Question: which of 15 crystals that contain oxygen has a bulk modulus of 229.1 GPa, within 8.0 GPa? The bulk modulus is calculated for one candidate at a time with rigid-ion Morse in LAMMPS. Earlier calculations give the volume per atom for every candidate, as listed below.

\begin{tabular}{lrr}
\hline
candidate & structure & volume per atom (Å³) \\
\hline
MgZn5O6 & R3 & 11.70 \\
Ca6Ti2CoNiO12 & R32 & 12.15 \\
SiSn3O8 & R-3 & 10.28 \\
MgZnGeO4 & I2\_12\_12\_1 & 12.20 \\
Ba3Ti2SnO9 & Cmmm & 13.22 \\
ZnO & zinc blende & 11.66 \\
TiO2 & P4\_2/mnm & 10.47 \\
Ba7CaZr8O24 & Pm-3m & 14.68 \\
CaO & rock salt & 13.61 \\
SrCoGe2O6 & C2/c & 13.10 \\
Ba2Zr2Ge3O12 & R-3 & 12.55 \\
ZrO2 & P4\_2/mnm & 12.79 \\
Zr4TiO10 & R-3m & 10.82 \\
TiSiSnO6 & P1 & 15.22 \\
Ba6SiSnO10 & I-42m & 17.94 \\
\hline
\end{tabular}

Guided by earlier results for crystals that contain oxygen, where a larger volume per atom mostly came with a lower bulk modulus, the search picks candidates accordingly.

MgZnGeO4 was calculated first and gives 115.4 GPa. With the result too low, the search moves to SiSn3O8, whose volume per atom is 10.28 Å³, a smaller value. It yields 248.5 GPa. From the last two results, a linear estimate calls for a volume per atom of roughly 10.56 Å³. Next is TiO2, with 10.47 Å³, returning 226.9 GPa. That matches the target of 229.1 GPa, and the search ends after three runs.